At which biaxial strain in the (110) plane does the density of HfPtSi (half-Heusler) reach 12.233 g/cm³, within 0.020 g/cm³? We answer this with a series of MS2 calculations in GPAW. Only the settings -1, 0, +1 and +2 % were available for the calculations, and any answer must be drawn from them.

At +1 %, the initial run gives 11.951 g/cm³.

The value so far was too low. Because stretching a crystal usually lowers its density, the next run used 0 %, which gave 12.083 g/cm³.

The straight line through the two latest points crosses the target at about -1.1 %, and the nearest available setting, -1 %, yields 12.219 g/cm³.

This lies within the tolerance, so the search ends here.